The search seeks, among 14 films that contain tungsten, one with a surface energy of 3.444 J/m² to within 0.100 J/m², calculating each candidate in turn with r2SCAN in the unnamed code. The mean nearest-neighbour distance of each candidate, known from earlier calculations, is listed below.

```
candidate,crystal structure,film,mean nearest-neighbour distance (Å)
WN(10-10),wurtzite,5.0 Å,1.90
WO2(110),P4_2/mnm,3.5 Å,1.96
TaW6(010),Fmmm,6.7 Å,2.70
ThWB4(010),Cmmm,4.8 Å,2.05
Ta3WMo2(101),P4/mmm,6.1 Å,2.65
MgWO4(010),P2/c,17.3 Å,1.86
NiWO4(010),P2/c,5.6 Å,1.81
WO3(11-20),P6/mmm,12.4 Å,1.90
RuWO4(001),P-42_1m,17.0 Å,1.89
Ta4W(100),I4/m,3.6 Å,2.66
WMoN2(10-10),P-3m1,9.8 Å,2.11
Ta2NbW5(100),I4/mmm,9.0 Å,2.71
Ta2WCN2(010),Amm2,13.2 Å,2.17
W2C(010),Pbcn,6.0 Å,2.08
```

Candidates are selected according to a trend among films that contain tungsten: earlier results show that a larger mean nearest-neighbour distance mostly goes with a higher surface energy.

Calculation begins with WO2(110), whose surface energy is 1.655 J/m². Too low, so the search turns to a larger mean nearest-neighbour distance, choosing Ta3WMo2(101) (2.65 Å), which gives 3.398 J/m². This crystal is therefore the one sought, and the search ends.